**Locating a prescribed minimum direct gap within a set of crystals of three elements**

Which of 9 crystals of three elements has a minimum direct gap of 3.919 eV, within 0.100 eV? Calculations with DD-r2SCANH in VASP are run for one candidate at a time. The crystal structures were relaxed beforehand with PBEsol. The table below lists the candidates together with their mean atomic mass, which is already known.

```json
[
  {"candidate": "BaTiO3", "structure": "Amm2", "mean atomic mass (u)": 46.6},
  {"candidate": "CaTiO3", "structure": "Amm2", "mean atomic mass (u)": 27.2},
  {"candidate": "Li3NbO4", "structure": "I-42m", "mean atomic mass (u)": 22.2},
  {"candidate": "TaAgO3", "structure": "cubic perovskite", "mean atomic mass (u)": 67.4},
  {"candidate": "Al3SbP2", "structure": "Imm2", "mean atomic mass (u)": 44.1},
  {"candidate": "Ga3SbP2", "structure": "Imm2", "mean atomic mass (u)": 65.5},
  {"candidate": "Li3BiO4", "structure": "I-42m", "mean atomic mass (u)": 36.7},
  {"candidate": "AgHS", "structure": "Pmc2_1", "mean atomic mass (u)": 47.0},
  {"candidate": "VCu3S4", "structure": "P-43m", "mean atomic mass (u)": 46.2}
]
```

For crystals of three elements, the minimum direct gap has mostly decreased as the mean atomic mass increased in earlier results. The choice of the next candidate follows this pattern. AgHS is calculated first. The result is 2.647 eV. Too low a value calls for a lower mean atomic mass. The candidate Li3BiO4, with 36.7 u, is calculated next and gives 3.870 eV. With 3.870 eV, Li3BiO4 meets the target. The search ended after two runs.